Exercise: at which biaxial strain in the (111) plane does the density of Ba2YNbO6 (Fm-3m) reach 5.99 g/cm³, within 0.01 g/cm³? We answer this with PBE calculations in the unnamed code. Consider only -0.5, 0, +0.5 and +1 %, since runs at any other setting are not possible here.

At 0 %, the calculation yields 5.96 g/cm³. The current result is too low. It is known that stretching a crystal usually lowers its density. The search therefore moves to −0.5 %, which gives 5.99 g/cm³. Since this agrees with the target 5.99 g/cm³ within the tolerance, the search stops here.